Among 12 crystals of two elements, we seek one whose minimum direct gap equals 1.671 eV within 0.100 eV, evaluating the candidates one after another with PBEsol+D3(BJ) in PySCF 2.15.1. All structures had previously been relaxed with PBEsol, a different method from the one used for the properties.

The candidates and their known mean atomic mass are listed below.

| candidate | structure | mean atomic mass (u) |
|---|---|---|
| CdSe | zinc blende | 95.7 |
| In2S3 | P6_1 | 65.2 |
| AlP | zinc blende | 29.0 |
| ZnTe | wurtzite | 96.5 |
| AlP | wurtzite | 29.0 |
| InP | zinc blende | 72.9 |
| KH | rock salt | 20.1 |
| In2Te3 | P6_1 | 122.5 |
| In2Se3 | P6_1 | 93.3 |
| GaAs | zinc blende | 72.3 |
| GaN | zinc blende | 41.9 |
| GeS2 | I-42d | 45.6 |

Since earlier results for crystals of two elements show a higher mean atomic mass mostly accompanying a smaller minimum direct gap, the search among them relied on this tendency.

For the first candidate, GaAs, the calculation gives 0.342 eV.

With the result too low, the search moves to AlP (zinc blende), whose mean atomic mass of 29.0 u is lower, and obtains 3.177 eV.

Following a linear estimate of about 52.0 u for the mean atomic mass, we choose GeS2, the closest remaining candidate at 45.6 u, and obtain 2.584 eV.

Since the result lies above the target, we turn to a crystal with a higher mean atomic mass, namely In2S3 (65.2 u), which yields 1.614 eV.

That places it within the tolerance, and the search concludes after four runs.